This search goes through 8 sheets that contain tungsten looking for an effective hole mass of 0.75 mₑ (tolerance 0.02 mₑ). Each candidate is calculated on its own, using PBE+D3(BJ) in VASP. The table below gives the band gap of each candidate, taken from earlier calculations.

| candidate | form | band gap (eV) |
|---|---|---|
| WMo2Se3S3 | single layer | 1.664 |
| W2MoS6 | 2 layers | 1.305 |
| WMoSe3S | 4 layers | 0.535 |
| WPBr | single layer | 0.392 |
| WMoS4 | single layer | 1.792 |
| W2MoTeS5 | 2 layers | 1.047 |
| WMo2Se4S2 | single layer | 1.624 |
| W4Se7S | single layer | 1.629 |

Earlier results for sheets that contain tungsten show that those with a larger band gap mostly have a smaller effective hole mass, which helps pick the next candidate.

W2MoS6 goes first and gives 1.06 mₑ.

Since the value exceeds the target, the next candidate is WMoS4, whose band gap is larger at 1.792 eV. Its result is 0.50 mₑ.

A straight line through the last two results puts the target at a band gap of about 1.575 eV. Of those left, WMo2Se4S2 (1.624 eV) is closest, and it gives 0.58 mₑ.

Search closed after three runs without a hit. Going by the results so far and the rule we used to steer the search, the crystal we want should have a band gap between 1.305 eV and 1.624 eV, but none of the remaining candidates falls in that window. The closest was WMo2Se4S2, at 0.58 mₑ.